At which share of Se replaced by Te does the lattice parameter c of LiAlSe2 (I-42d) reach 11.6806 Å, within 0.0600 Å? We answer this with r2SCAN calculations in the unnamed code. The choice is limited to 0, 25, 75 and 100 %, the only settings at which runs can be made.

At 25 %, the first result is 11.0047 Å. That is too low, and one run does not show which way to go, so we try 0 %. It gives 10.7683 Å. Draw a straight line through the last two results: it hits the target near 96 %. The nearest setting we can use is 100 %, and it gives 11.8275 Å. A linear estimate from the last two runs points to about 86 %, so we run at 75 %, the closest setting, and get 11.5444 Å. Here the search ends without a match. The results for 75 % and 100 % bracket 11.6806 Å, but neither is close enough. The best available is 75 %, giving 11.5444 Å. Straight-line interpolation puts the target at about 87 %.